# Which pressure gives LuNbO4 (P-4m2) the right band gap

Here we're looking for the pressure that gives LuNbO4 (P-4m2) a band gap of 3.928 eV, within 0.004 eV. The calculations are done with HSE06@PBE in GPAW 26.7.0. The geometries come from an earlier relaxation with PBEsol. Keep in mind that the choices are 0, 5, 10 and 20 GPa. We can't do a run at any other setting.

We start at 0 GPa and get 3.938 eV.

Too high on the first try, and that was at the end of the range, so there is nothing further in that direction. We go to 5 GPa, which comes out at 3.920 eV. No available setting hits the target. The results for 0 GPa and 5 GPa, which are next to each other, lie on either side of 3.928 eV, but both fall outside the tolerance. The closest is 5 GPa, with 3.920 eV. Linear interpolation between them gives about 2.8 GPa.